Crystals of space group P6/mmm: finding a crystal by its mean nearest-neighbour distance

We have 14 crystals of space group P6/mmm. We want one whose mean nearest-neighbour distance is 2.7308 Å, give or take 0.0400 Å. Candidates are calculated one by one with PBEsol in the unnamed code.

We start from the mean atomic mass, which is known for all candidates:

```
candidate,mean atomic mass (u)
SrPt6B2,142.19
Ti,47.87
NiC6,18.68
CoSi,43.51
Nb4Al3,64.65
Ni6MoSi6,47.43
TiGa2,62.44
LaGa3Pd2,93.49
GdCo5,75.32
NbSi2,49.69
ScZn3C2,44.19
AuC6,38.43
IrSn,155.47
BaGa2,92.26
```

Earlier work on crystals of space group P6/mmm helps here. In those crystals, the mean nearest-neighbour distance mostly rises as the mean atomic mass rises. So we pick candidates accordingly.

Our first choice is GdCo5. The calculation gives 2.4691 Å. The result is below the target. We move to LaGa3Pd2, with a higher mean atomic mass of 93.49 u. Its result is 2.7198 Å. The search ends here. This crystal is the one.